Target surface energy among films with (10-11) faces

Target: a surface energy of 2.34 J/m² ± 0.08 J/m², sought among 12 films with (10-11) faces. Each candidate is a separate PBEsol calculation in VASP 6.6.1. For each candidate, the mean nearest-neighbour distance is already known from earlier calculations and is given here.

```
candidate        crystal structure    film  mean nearest-neighbour distance (Å)
Sc2O3(10-11)                  R-3c   8.8 Å                                 1.99
Ti3O2(10-11)                  R-3c   8.4 Å                                 2.00
Cu3Pt2(10-11)                 R-3m   4.6 Å                                 2.45
Ca2P(10-11)                   R-3m  14.2 Å                                 2.77
CaSi2(10-11)                  R-3m   6.5 Å                                 2.56
Fe2Ni(10-11)             CdI2 type   5.9 Å                                 2.39
Bi(10-11)                     R-3m  14.8 Å                                 3.09
Ti2O3(10-11)                  R-3c   8.3 Å                                 1.90
BaCd2Sb2(10-11)              P-3m1   7.3 Å                                 2.92
GeSb2Te4(10-11)               R-3m   3.7 Å                                 2.88
LaCu2(10-11)                P6/mmm  10.5 Å                                 2.60
Co6Ir(10-11)                   R-3   4.2 Å                                 2.36
```

For films with (10-11) faces, earlier results link a larger mean nearest-neighbour distance to a lower surface energy in most cases, so candidates were chosen with this in mind.

1. Starting with Co6Ir(10-11), the calculated surface energy is 2.91 J/m².
2. To bring the value down, a candidate with a larger mean nearest-neighbour distance is needed. LaCu2(10-11), whose mean nearest-neighbour distance is 2.60 Å, gives 0.99 J/m².
3. On a linear estimate the target corresponds to a mean nearest-neighbour distance of about 2.43 Å. Among those left, Cu3Pt2(10-11) lies closest with 2.45 Å. Its result is 2.07 J/m².
4. Draw a straight line through the last two results. It reaches the target near a mean nearest-neighbour distance of 2.41 Å. The closest remaining candidate is Fe2Ni(10-11) (2.39 Å), and it gives 2.43 J/m².

The search was closed at this point. Its rule, together with the values found so far, narrows the mean nearest-neighbour distance of the crystal sought to between 2.39 Å and 2.45 Å. None of the candidates still untried lies within that range, and the closest result remains Fe2Ni(10-11)'s, at 2.43 J/m².